### Mean nearest-neighbour distance of Ta4WMo3N8 (C2/m) as a function of biaxial strain in the (010) plane

For Ta4WMo3N8 (C2/m), the biaxial strain in the (010) plane is to be found at which the mean nearest-neighbour distance equals 2.201 Å to within 0.001 Å. The question is answered by calculations with r2SCAN, using VASP 6.6.1. No settings other than 0, +0.75, +1.5 and +2.25 % were considered in the calculations.

The search is started at 0 %, where 2.194 Å is obtained. The next run used +0.75 %, which gave 2.201 Å. This setting was chosen on the side indicated by physics, since stretching a crystal usually moves its atoms apart and the preceding value was too low. This value lies within the tolerance, so the search was concluded after two runs.